Searching crystals of two elements for a given shear modulus

Problem: which of the 12 crystals of two elements has a shear modulus of 63.44 GPa, to within 5.00 GPa? The shear modulus is calculated with PET-OMAD-S in UPET, one candidate at a time. Earlier calculations give the mean nearest-neighbour distance of each candidate, listed below.

\begin{tabular}{lr}
\hline
candidate & mean nearest-neighbour distance (Å) \\
\hline
Si2C (Cm) & 1.856 \\
Sc2Ir (I4/mcm) & 2.751 \\
HfS (WC type) & 2.581 \\
ZrSi2 (Cmcm) & 2.567 \\
PdSb2 (Pa-3) & 2.676 \\
SnO2 (Pa-3) & 2.087 \\
RuB2 (Fddd) & 2.011 \\
GaN (P4\_2/mnm) & 1.917 \\
FeP2 (Pnnm) & 2.213 \\
Pt2Sb3 (P6\_3/mmc) & 2.771 \\
LiPb (CsCl type) & 3.039 \\
AlNi (CsCl type) & 2.480 \\
\hline
\end{tabular}

For crystals of two elements, earlier results show the shear modulus is mostly lower where the mean nearest-neighbour distance is larger. That points the way. The calculation for PdSb2, taken first, gives 34.15 GPa. The result is too low, so a crystal with a smaller mean nearest-neighbour distance comes next: AlNi, with a mean nearest-neighbour distance of 2.480 Å. It gives 61.54 GPa. This crystal therefore meets the requirement, which ends the search.